The aim is to find, among 13 crystals of 5 elements, one with a Young's modulus of 35.3 GPa, to within 8.0 GPa. The Young's modulus is calculated with PET-OMat-S in UPET, one candidate at a time. For each candidate, the volume per atom from earlier calculations is as follows.

| candidate | structure | volume per atom (Å³) |
|---|---|---|
| CdGeSn4Se3S3 | P2/m | 25.007 |
| Zr2Hf4Ni3Pt3Ge6 | Pmm2 | 18.281 |
| GaB3Sb2AsP | Pm | 17.642 |
| Cd2Ge2BiAs2P | C2 | 27.675 |
| Mg3Sn2PbSe3S3 | Cm | 23.370 |
| Al3AgAsPTe2 | I2_12_12_1 | 26.445 |
| In2CdSnAs3P | Cm | 28.770 |
| MnCoNi4Pt2Mo8 | I4/mmm | 13.694 |
| Ni3PdIr4Si5Ge3 | Pm | 14.377 |
| Sr4Al3GaSi4H4 | P3m1 | 19.059 |
| TaNbCrMoC2 | P3m1 | 12.680 |
| MnAl5Co2AuPt | Pm | 13.445 |
| AlIn4AuAs5P | Cm | 27.242 |

In crystals of 5 elements, as earlier results show, a lower Young's modulus mostly accompanies a larger volume per atom. The search uses this as a guide. A first calculation, for Mg3Sn2PbSe3S3, gives 68.7 GPa. Too high, so the search moves to a larger volume per atom and takes Al3AgAsPTe2, with 26.445 Å³. The result is 39.2 GPa. The search ends with this crystal, which meets the target after two runs.